We look for a crystal with a density of states near the Fermi level of 0.38 states/eV per atom, within 0.02 states/eV per atom, among 11 crystals that contain indium. Each candidate is calculated separately with r2SCAN, using GPAW. Before these calculations, all structures were relaxed with PBEsol.

For all candidates, the mean atomic mass is known in advance, as shown below.

```
candidate          mean atomic mass (u)
AlIn2As3 (P-3m1)                   80.2
Li2MgIn (Heusler)                  38.3
ZnIn2 (I4/mcm)                     98.3
Sc3InC (Pm-3m)                     52.3
HfInPd2 (Heusler)                 126.5
InAg2Ge (Heusler)                 100.8
AlIn2AsN2 (P3m1)                   59.9
InRh (CsCl type)                  108.9
BaIn (CsCl type)                  126.1
InBSbAs (P3m1)                     80.6
In2AsN (P-4m2)                     79.6
```

Earlier results for crystals that contain indium show that those with a higher mean atomic mass mostly have a higher density of states near the Fermi level. This trend guides the choice of the next candidate. The search starts with In2AsN. Its calculated density of states near the Fermi level is 0.11 states/eV per atom. The value is below the target. The next candidate therefore has a higher mean atomic mass: BaIn, at 126.1 u, gives 0.73 states/eV per atom. Joining the last two results with a straight line points to a mean atomic mass of about 99.8 u. Among those still untried, InAg2Ge (100.8 u) is nearest, and its result is 0.48 states/eV per atom. A straight line through the last two results puts the target at a mean atomic mass of about 90.7 u. Of the crystals left, ZnIn2 comes nearest (98.3 u), and it gives 0.37 states/eV per atom. This is the crystal the search was looking for, so no further candidates need to be checked.